## Choosing the share of As replaced by N that gives Ga3In2As5 (C2) a wanted lattice parameter c

At which share of As replaced by N does the lattice parameter c of Ga3In2As5 (C2) come to 7.5601 Å, within 0.0600 Å? This is answered with calculations in the unnamed plane-wave code, using r2SCAN. The available settings are limited to 0, 40, 60, 80 and 100 %.

We begin with a run at 40 %. This gives 8.3879 Å. This is too high. With one run, the right direction is unknown. The second run uses 0 %. Its result is 9.2103 Å.

A linear estimate from the last two runs puts the target near 80 %. The closest setting that can be used is 80 %. The run there gives 7.6662 Å. The change was in the right direction. It was too small. A run further on, at 100 %, gives 7.3792 Å. The settings 80 % and 100 % are neighbours. The target of 7.5601 Å lies between their results. Neither result is within the tolerance. The closer one comes from 80 %, with 7.6662 Å. A straight line between the two results reaches the target at about 87 %.